## Search among crystals of space group Pm that contain tin for a given maximum zone-centre phonon frequency without LO shift

Goal: which of 11 crystals of space group Pm that contain tin has a maximum zone-centre phonon frequency without LO shift of 201.29 cm⁻¹, within 30.00 cm⁻¹? Maximum zone-centre phonon frequency without LO shift calculated one candidate at a time, with SevenNet-l3i5 in SevenNet.

Earlier calculations give the volume per atom of each candidate. They are listed below.

| candidate | volume per atom (Å³) |
|---|---|
| SiGe2Sn3N8 | 14.35 |
| ZrHfSn2O8 | 12.18 |
| HfGeSn2O8 | 13.44 |
| Ni2Cu3AgSn2 | 14.68 |
| Si3GeSn2P8 | 24.66 |
| In3Ag2AuSn2 | 24.65 |
| ZrHf2SnO8 | 12.04 |
| SiGeSn2O8 | 10.65 |
| MgCd3Sn2O8 | 12.76 |
| Pd3PtGe2Sn2 | 18.43 |
| Si2GeSnO8 | 9.48 |

Among crystals of space group Pm that contain tin, earlier results link a larger volume per atom to a lower maximum zone-centre phonon frequency without LO shift in most cases. The choice follows this.

Began with ZrHfSn2O8, which gives 656.90 cm⁻¹.

The value is too high. With a larger volume per atom of 18.43 Å³, Pd3PtGe2Sn2 is next and gives 185.92 cm⁻¹.

So this crystal meets the target of 201.29 cm⁻¹. Search finished after two runs.